We seek the strain along [001] under uniaxial stress at which Ga2Au (antifluorite) has a basal-plane Drude plasma energy of 7.74 eV, to within 0.01 eV, and we use PBEsol in the unnamed code to find it. The setting must come from the list -2.4, -1.2, +1.2 and +2.4 %, as these are the only values at which a run is possible.

At +1.2 %, the starting point, the calculation yields 7.57 eV. We are below the target but cannot yet tell which way to move, so we calculate at −1.2 % as well. This gives 7.69 eV. Drawing a straight line through the last two results, we expect the target at about −2.2 %. The nearest setting we can use is −2.4 %, which yields 7.74 eV. The result is close enough to the target of 7.74 eV, so no further run is needed.